# Finding the biaxial strain in the (001) plane that gives LaAlO3 (cubic perovskite) its target minimum direct gap

We want the biaxial strain in the (001) plane at which the minimum direct gap of LaAlO3 (cubic perovskite) comes to 3.347 eV, give or take 0.020 eV. Calculations with PW91 in FLEUR should tell us. Structural relaxation was done separately and earlier, with PBEsol. For this study, runs are limited to 0, +0.8, +1.6 and +2.4 %, with nothing in between.

At +0.8 %, the first result is 3.561 eV. Since the result is too high and a single run gives no direction, we add a run at +1.6 %, which gives 3.448 eV. The straight line through the two most recent runs hits the target around +2.32 %. At +2.4 %, the nearest available setting, we get 3.337 eV. Close enough to the target of 3.347 eV, so we are done after three runs.